The task is set for Ag (fcc). At which pressure does its bulk modulus come to 144.7 GPa, within 3.0 GPa? Calculations with PBEsol in VASP 6.6.1 are used to answer this. The runs are limited to 0, 3, 6 and 9 GPa.

The first run is made at 3 GPa. It gives 136.2 GPa. This is too low. From one run, the direction is not known. So a second run is made at 9 GPa. It gives 168.8 GPa. The target is bracketed by 3 GPa and 9 GPa. A setting in between, 6 GPa, is taken. It gives 152.8 GPa. No setting meets the tolerance. The target of 144.7 GPa lies between the results of 3 GPa and 6 GPa, which are neighbours among the available settings. Neither result is close enough. The nearest is obtained with 6 GPa, at 152.8 GPa. A straight line between the two results reaches the target at about 4.5 GPa.